Which of 13 crystals of four elements has a density of 3.16 g/cm³, within 0.10 g/cm³? The density is calculated with PBE+D4 in CP2K, one candidate at a time. Known mean atomic mass of the candidates:

| candidate | mean atomic mass (u) |
|---|---|
| KAlTeS (Pmm2) | 56 |
| MgZnH4O4 (P2/m) | 16 |
| NaSrIn3P4 (P-43m) | 64 |
| Ga2In2TeSe3 (P3m1) | 92 |
| Al3GaInP5 (Imm2) | 42 |
| Rb2CuSbBr6 (P-3m1) | 84 |
| Sr2Hg2TeC (P-6) | 119 |
| CaCdAsI (Pmm2) | 89 |
| Rb3K3Ag2O2 (Pmmm) | 62 |
| Al2BSb2As (P3m1) | 64 |
| CuSbSeO (R3m) | 70 |
| SrCaSbI (P4/mmm) | 94 |
| CaAlCuAs2 (Pmmm) | 56 |

Among crystals of four elements, those with a higher mean atomic mass have mostly had a higher density in earlier results, and the search uses this.

1. The search starts with Rb2CuSbBr6, which gives 4.30 g/cm³.
2. The value lies above the target, so Rb3K3Ag2O2 is chosen for its lower mean atomic mass, 62 u. It yields 3.11 g/cm³.

This meets the target within the tolerance, so the search ends here with this crystal.